The aim is to find the biaxial strain in the (001) plane at which LaMg7 (P4/mmm) has a volume per atom of 24.376 Å³, within 0.040 Å³. The runs use PBEsol in the unnamed plane-wave code. Runs can be made at -2, -1, 0, +1 and +2 % only.

The search starts at 0 %. This gives 24.594 Å³.

The last result was too high. In general, stretching a crystal usually gives it more volume. This led to -2 % as the next setting, with a result of 24.171 Å³.

By a linear estimate, the target lies at about -1.0 %. The run is made at -1 %, the nearest possible setting. It yields 24.378 Å³.

The value is within the tolerance of the target, so the search stopped.